Looking through crystals that contain zinc for a target formation energy

I looked for a crystal with a formation energy of -0.521 eV/atom, within 0.080 eV/atom, among 10 crystals that contain zinc, working through them one at a time with LDA in VASP.

The table below lists the mean atomic mass of each candidate, which was already known.

```
candidate   structure  mean atomic mass (u)
Zn2GeSe2S2       Fmm2                 60.78
KZnCO3F         P-6m2                 26.21
ZnPd             R-3m                 85.90
ZnAg3            R-3m                 97.25
ZnGe2SnO7          C2                 40.12
ZnSnSe2        I4/mcm                 85.51
MgZn4Te5        I-4m2                 92.38
ZnSnO3            R-3                 46.42
ZnNiPt2          C2/m                128.56
Cs2Zn3N2O      P6/mmm                 63.25
```

For crystals that contain zinc, earlier results show the mean atomic mass and formation energy mostly rise together: where the mean atomic mass is higher, the formation energy is mostly higher as well. That guided the choice. To begin with I took ZnSnSe2, which gave -0.020 eV/atom. Since the result was above the target, I moved to Cs2Zn3N2O, with a lower mean atomic mass of 63.25 u, and got -0.104 eV/atom. That is too high, so next I took a crystal with a lower mean atomic mass: ZnSnO3, whose mean atomic mass is 46.42 u. It gave -1.874 eV/atom. A linear estimate from the last two results gives a mean atomic mass of roughly 59.28 u, so I took Zn2GeSe2S2, the nearest of those left at 60.78 u, and got -0.569 eV/atom. That makes this crystal the one being looked for, and the search stops here.